Goal: a minimum direct gap of 1.434 eV (tolerance 0.004 eV) for WSe2 (P6_3/mmc), by adjusting the number of layers. Method: rVV10 in the unnamed plane-wave code. The available settings are limited to 1, 2, 3 and 4 layers, and I have no runs at any other value.

The first run, at 3 layers, gave 1.445 eV. The value is above the target. To find the direction, I tried 1 layer, which gave 1.517 eV. Wrong direction. The run at 4 layers, on the other side, gave 1.435 eV. The result lies within the tolerance of the target, so no further runs are needed.